In this exercise, the pressure is varied until the minimum direct gap of BN (zinc blende) equals 9.66 eV within 0.01 eV. The values are calculated with r2SCAN+D3(BJ) using GPAW. Calculations are available only at the following settings: 0, 4, 8 and 16 GPa.

A first calculation at 16 GPa gives a value of 9.80 eV.

The first run was made at the extreme setting, and the value obtained is too high. Only settings on one side remain, so 4 GPa is taken next. It gives 9.66 eV. This lies within the tolerance of the target, and the search ends here after two runs.